**Which of the crystals of space group Pm reaches a wanted minimum direct gap**

Among 10 crystals of space group Pm, I search for a minimum direct gap of 1.87 eV within 0.08 eV, using PBEsol in the unnamed plane-wave code for one candidate after another.

The table gives the formation energy of each candidate, taken from earlier calculations.

```json
[
  {"candidate": "HfSiSn2O8", "formation energy (eV/atom)": -2.34},
  {"candidate": "La2LuAlO6", "formation energy (eV/atom)": -3.32},
  {"candidate": "Ta3Al3N8", "formation energy (eV/atom)": -1.04},
  {"candidate": "Al3Ga2InSb6", "formation energy (eV/atom)": -0.10},
  {"candidate": "Nb3Al3N8", "formation energy (eV/atom)": -0.96},
  {"candidate": "Al4Ga4As5P3", "formation energy (eV/atom)": -0.40},
  {"candidate": "Al2In2As3P", "formation energy (eV/atom)": -0.31},
  {"candidate": "HfSi4CN8", "formation energy (eV/atom)": -0.72},
  {"candidate": "HfSi3Ge2N8", "formation energy (eV/atom)": -0.81},
  {"candidate": "V3Al3N8", "formation energy (eV/atom)": -0.88}
]
```

I chose candidates with this in mind: among crystals of space group Pm, earlier results show that the minimum direct gap is mostly smaller where the formation energy is higher.

My first calculation is for Al4Ga4As5P3 and gives 1.02 eV. Too low, so next comes Nb3Al3N8 with a lower formation energy of −0.96 eV/atom, giving 1.11 eV. That is too low, so I take a crystal with a lower formation energy next: HfSiSn2O8, with −2.34 eV/atom. It gives 1.92 eV. This crystal meets the target of 1.87 eV, which ends the search.